# Finding the biaxial strain in the (001) plane that gives Mg2ZnCl6 (C2/m) the wanted band gap

Goal: find the biaxial strain in the (001) plane at which the band gap of Mg2ZnCl6 (C2/m) is 6.07 eV, give or take 0.02 eV. The calculations are done with HSE06@PBE in GPAW. The structures used here come from an earlier relaxation with PBE+D3(BJ). The available settings are -2, -1, 0, +1 and +2 %, and no others can be run.

We start at 0 % and get 6.10 eV.

That is too high, and from one run we cannot tell which way to go, so the second run is at +1 %. It gives 6.01 eV. So the target of 6.07 eV is bracketed by two neighbouring settings, 0 % and +1 %, without either being close enough. The closest result is 6.10 eV, for 0 %. A linear estimate between the two puts the crossing at about +0.3 %.